**Finding the strain along [1-100] under uniaxial stress that gives HfTiN2 (P-6m2) the right density**

To settle which strain along [1-100] under uniaxial stress yields a density of 10.228 g/cm³ for HfTiN2 (P-6m2), within 0.009 g/cm³, a series of PBEsol calculations was run in Quantum ESPRESSO 7.5. Because runs can only be performed at -1, 0, +1 and +2 %, the question comes down to choosing among these settings.

A first calculation at 0 % yields 10.173 g/cm³. So far the result is too low. Physics offers a guide here: stretching a crystal usually lowers its density. Following that hint, the next run uses -1 % and yields 10.232 g/cm³. That is within the tolerance, so the search ends there, after two runs. Judging by interpolation between the runs, exactly 10.228 g/cm³ lies at around -0.93 %.